For Cs2Se3 (Cmc2_1), the share of Cs replaced by K is varied until the volume per atom is 37.49 Å³ within 0.50 Å³. All runs use PBE in VASP. Runs are possible only at the following settings: 0, 25, 50, 75 and 100 %.

Starting at 100 % gives 31.99 Å³. Run one, at the limit of the range, gave too low a value, which leaves the settings on one side. Of these, 75 % is next and yields 34.19 Å³. Right direction, too short a step. The next run, at 50 %, gives 36.30 Å³. The last two runs, joined by a straight line, put the target at about 36 %. The run at 25 %, nearest available, gives 38.90 Å³. Between the neighbouring settings 25 % and 50 % the result passes 37.49 Å³ without either coming within the tolerance. The nearest result is 36.30 Å³, for 50 %. A straight line between the two gives the target at about 39 %.